Looking through films with (100) faces for the right ionisation energy

This search goes through 14 films with (100) faces looking for an ionisation energy of 5.885 eV, within 0.100 eV. We run PBEsol in Quantum ESPRESSO on one candidate at a time.

Earlier calculations already give the band gap of each candidate, listed below.

\begin{tabular}{lrrr}
\hline
candidate & crystal structure & film & band gap (eV) \\
\hline
Mg2Ge3O8(100) & C2/m & 9.7 Å & 3.271 \\
Ga5Sb3AsN(100) & – & 8 Å, N at the surface & 0.735 \\
SrZnNF(100) & P4/nmm & 5.5 Å & 0.756 \\
ZnCd2SeS2(100) & Imm2 & 4.1 Å & 2.162 \\
AlIn2Sb3(100) & I-4m2 & 4.5 Å & 1.034 \\
Al5As4P(100) & I-4m2 & 4.0 Å & 1.878 \\
YAlO3(100) & Pnma & 10.7 Å & 3.586 \\
NaLaCd4P4(100) & P2/m & 21.0 Å & 0.848 \\
HfTiO4(100) & C2 & 4.8 Å & 3.895 \\
SiO2(100) & P4\_32\_12 & 10.1 Å & 2.340 \\
CaLi2SiO4(100) & I-42m & 5.0 Å & 3.571 \\
TiGeO4(100) & Imm2 & 7.4 Å & 3.697 \\
CaMnO3(100) & Pnma & 7.9 Å & 0.208 \\
GaAlP2(100) & Pmn2\_1 & 7.7 Å & 1.806 \\
\hline
\end{tabular}

Earlier results for films with (100) faces show that those with a larger band gap mostly have a higher ionisation energy. We use this to guide the choice.

Our first calculation, for GaAlP2(100), gives 5.722 eV. To bring the value up to the target, we chose a crystal with a larger band gap, namely Al5As4P(100) at 1.878 eV. The result is 5.647 eV. For Al5As4P(100) the result moved away from the target, which shows that the band gap alone does not settle it. The search continues. Since we fell short, the next candidate is ZnCd2SeS2(100), whose band gap is larger at 2.162 eV. It comes out at 5.877 eV. With that, we have found the crystal we wanted, and no further candidates need checking.